Among 8 crystals that contain scandium, I look for one with an effective electron mass of 0.713 mₑ, allowing 0.070 mₑ either way. Each candidate is calculated separately with SCAN in VASP. For the structures themselves I relied on a prior relaxation with r2SCAN. From earlier calculations I already know the band gap of each candidate:

```
candidate  structure  band gap (eV)
Sc2AlGaO6      P-6m2            3.8
YSc2In2N5       Amm2            1.0
Y2Sc2AlN5       C2/m            0.7
ScInN2        P4/nmm            0.9
BaScGeF       P4/nmm            0.9
LaMgScO4        Aem2            4.0
Sc4GaN5         R-3m            0.7
LaSc3O6         Imm2            4.1
```

Among crystals that contain scandium, a larger band gap mostly goes with a larger effective electron mass, as earlier results show. This tells me which candidate to try.

1. For LaSc3O6, the first crystal I calculate, the result is 2.115 mₑ.
2. Since the value is too high, I choose a crystal with a smaller band gap, namely YSc2In2N5 at 1.0 eV. Its result is 0.345 mₑ.
3. The result lies below the target. Next I take Sc2AlGaO6, with a larger band gap of 3.8 eV, and obtain 0.576 mₑ.
4. To bring the value up, I go to a crystal with a larger band gap: LaMgScO4 (4.0 eV). It gives 1.121 mₑ.

After four runs, I end the search here. Going by the results so far and the rule I used to choose candidates, the crystal I am looking for should have a band gap between 3.8 eV and 4.0 eV. None of the crystals I have not yet tried falls in that range. The closest I came was Sc2AlGaO6, with 0.576 mₑ.